This search targets a band gap of 1.132 eV, within 0.020 eV, for AlB4SbAs4 (Cm). The variable is the shear strain between [010] and [001], and HSE06@PBE calculations in GPAW supply each value. A prior relaxation with PBE supplies the crystal structures for these calculations. Runs are available at 0, +1.5, +3 and +4.5 % and at no other settings.

We begin at 0 % and obtain 1.262 eV. With the first run at the edge of the range and its value too high, every remaining candidate lies on one side. The search turns to +1.5 % and obtains 1.238 eV.

A further step in the same direction, to +3 %, follows and gives 1.186 eV. Drawing a straight line through the two latest results puts the target near +4.6 %. At +4.5 %, the closest setting on offer, the result is 1.084 eV. The target of 1.132 eV falls between the results for +3 % and +4.5 %, and no setting lies between these two. Neither result is within the tolerance. The best available choice is +4.5 %, with 1.084 eV, while a straight line between the two results reaches the target at about +3.8 %.

All of these runs appear in the following table, in the order in which they were carried out.

```
strain (%)	band gap (eV)
0	1.262
1.5	1.238
3	1.186
4.5	1.084
```